## A target band gap among crystals of space group R-3m

Which of 12 crystals of space group R-3m has a band gap of 3.1 eV, within 0.1 eV? We calculated the band gap for one candidate at a time with r2SCAN+D3(BJ) in VASP 6.6.1.

The table gives the formation energy of each candidate, taken from earlier calculations.

| candidate | formation energy (eV/atom) |
|---|---|
| Bi8Se9 | -0.382 |
| TaS2 | -1.241 |
| ScHO2 | -2.813 |
| LiAgCl2 | -1.370 |
| AlTe | -0.425 |
| P2Te2Se | 0.139 |
| As4Se3 | -0.061 |
| As2Te2Se | -0.047 |
| Sb4Se3 | -0.187 |
| LiSbTe2 | -0.520 |
| La2SeCl2F2 | -3.398 |
| Bi2Te2Se | -0.343 |

The choice is guided by earlier results for crystals of space group R-3m: in these, a higher formation energy usually comes with a smaller band gap.

1. Starting with AlTe, we obtain 1.3 eV.
2. Since the value falls short, we chose LiAgCl2, with a lower formation energy of -1.370 eV/atom, and obtained 3.1 eV.

That identifies the crystal sought, and no further candidates are needed.